Among 9 crystals that contain germanium, we look for one with an effective hole mass of 1.4 mₑ, to within 0.1 mₑ. Candidates are calculated one after another with PBEsol in Quantum ESPRESSO 7.5. Before the search, the minimum direct gap of each candidate is known from previous calculations, as listed below.

```json
[
  {"candidate": "BaAlGeH (P3m1)", "minimum direct gap (eV)": 1.164},
  {"candidate": "Ca2TiGeN4 (I-4)", "minimum direct gap (eV)": 2.956},
  {"candidate": "Si4GePbN8 (F-43m)", "minimum direct gap (eV)": 1.948},
  {"candidate": "HfZn2GeO6 (R3)", "minimum direct gap (eV)": 2.944},
  {"candidate": "HfSi2GeO8 (Cmm2)", "minimum direct gap (eV)": 2.639},
  {"candidate": "ZrSi2GeO8 (P3m1)", "minimum direct gap (eV)": 4.393},
  {"candidate": "ZrPdGe (half-Heusler)", "minimum direct gap (eV)": 1.230},
  {"candidate": "SiGe (R-3m)", "minimum direct gap (eV)": 0.457},
  {"candidate": "Si4GeSnN8 (Pm)", "minimum direct gap (eV)": 2.795}
]
```

The choice of candidate rests on a trend from earlier results for crystals that contain germanium. Those with a larger minimum direct gap mostly show a larger effective hole mass. First comes ZrPdGe, whose effective hole mass is 0.5 mₑ. Too low, so we move to a larger minimum direct gap. For HfSi2GeO8, with 2.639 eV, the result is 1.7 mₑ. The linear estimate from the last two results places the target near a minimum direct gap of 2.287 eV. The closest candidate left is Si4GePbN8 (1.948 eV), which yields 0.8 mₑ. Outcome of the search: no crystal found. The guiding rule, applied to the data collected, narrows the minimum direct gap of the wanted crystal to the range from 1.948 eV to 2.639 eV. No candidate left untried has a minimum direct gap inside it. Closest so far: HfSi2GeO8, at 1.7 mₑ.